**Mean nearest-neighbour distance across crystals that contain chlorine and choice of a crystal with the wanted value**

Calculations with MACE-MPA-0 (MACE 0.3.16) were run on one candidate after the other to find which of 12 crystals that contain chlorine has a mean nearest-neighbour distance of 2.606 Å, with a tolerance of 0.030 Å.

Below, the candidates are listed together with their mean atomic mass, which is known beforehand.

| candidate | structure | mean atomic mass (u) |
|---|---|---|
| La3ScCl4O4 | I4mm | 56 |
| Cu3Ag2BrCl4 | R3m | 63 |
| Rb3KCd4Cl12 | Im-3m | 59 |
| Ba2PCl | R-3m | 85 |
| CuCl | rock salt | 49 |
| Mn2AsCl | P3m1 | 55 |
| Ag2ICl | R-3m | 95 |
| In3ICl2 | P-6m2 | 90 |
| K2Ta2P3Cl3 | Amm2 | 64 |
| PbICl | half-Heusler | 123 |
| Li4BrCl3 | R-3m | 27 |
| GdBi2ClO4 | P4/mmm | 84 |

Among crystals that contain chlorine, a higher mean atomic mass has mostly gone with a larger mean nearest-neighbour distance in earlier results, and the choice of candidates follows this trend. Calculation starts with In3ICl2, which gives 3.308 Å. As the value is above the target, Li4BrCl3 is chosen next for its lower mean atomic mass of 27 u, and it gives 2.619 Å. Hence this crystal is the one being looked for, and no further candidates need to be examined.